Here the task is to find, among 10 crystals that contain zirconium, a crystal whose minimum direct gap is 2.521 eV, with a tolerance of 0.050 eV. Each candidate is calculated separately with PBEsol, running VASP.

Here is the formation energy of each candidate, as found in earlier calculations.

\begin{tabular}{lrr}
\hline
candidate & structure & formation energy (eV/atom) \\
\hline
ZrSi3O8 & Immm & -2.8142 \\
PbZrO3 & R3m & -2.5963 \\
ZrTi2O6 & P-3m1 & -3.0991 \\
Zr2N2O & Cc & -2.1975 \\
CaZrSeO2 & P4/mmm & -2.5539 \\
Zr2HfTiO8 & C222 & -3.4439 \\
Zr3Ge3N8 & R3 & -0.7506 \\
ZrTiGe2O6 & P4/mmm & -2.0888 \\
MgZr2O5 & Cmcm & -3.3276 \\
PbZrO3 & cubic perovskite & -2.5234 \\
\hline
\end{tabular}

Earlier results for crystals that contain zirconium show that those with a higher formation energy mostly have a smaller minimum direct gap. I use this to guide my choice.

For PbZrO3 (R3m), the first candidate, I find 3.008 eV. Too high, then. I move to Zr2N2O, whose formation energy is higher at -2.1975 eV/atom, and get 2.000 eV. From a linear estimate based on the last two results, the target should lie near a formation energy of -2.4036 eV/atom. The closest remaining candidate is PbZrO3 (cubic perovskite) (-2.5234 eV/atom). It gives 2.355 eV. Drawing a straight line through the two latest points, I expect the target at a formation energy of about -2.6758 eV/atom. I take CaZrSeO2, at -2.5539 eV/atom, the nearest one left, and obtain 2.399 eV. After four runs, I have to stop the search here. From the results so far and the rule that guided it, the crystal I want should have a formation energy between -2.5963 eV/atom and -2.5539 eV/atom, but none of the candidates I have not yet tried falls in that range. The closest I came was CaZrSeO2, with 2.399 eV.